Search among 11 crystals of space group R-3m for a longitudinal speed of sound of 3.3 km/s within 0.1 km/s, calculating one candidate at a time with SevenNet-0 in SevenNet.

Earlier calculations give the volume per atom of each candidate:

```
candidate   volume per atom (Å³)
Sr2NF                       19.4
Al4NiAgRu2                  13.8
NiRuSi4                     14.3
NaCrTe2                     26.6
CoCu                        11.4
CuBiTe2                     27.1
Fe2NiCu                     11.2
NaBiO2                      15.6
MgPbSe2                     25.3
ZrTaCN                      11.9
HfAlC2                      11.1
```

Among crystals of space group R-3m, a larger volume per atom has mostly gone with a lower longitudinal speed of sound in earlier results. The choice follows this.

The first candidate, CoCu, gives 5.0 km/s. The result is too high, so Sr2NF follows, its volume per atom larger at 19.4 Å³. Result 4.5 km/s. This is too high, so a crystal with a larger volume per atom is taken next: NaCrTe2, whose volume per atom is 26.6 Å³. It gives 3.3 km/s. It is within tolerance, so this is the crystal sought.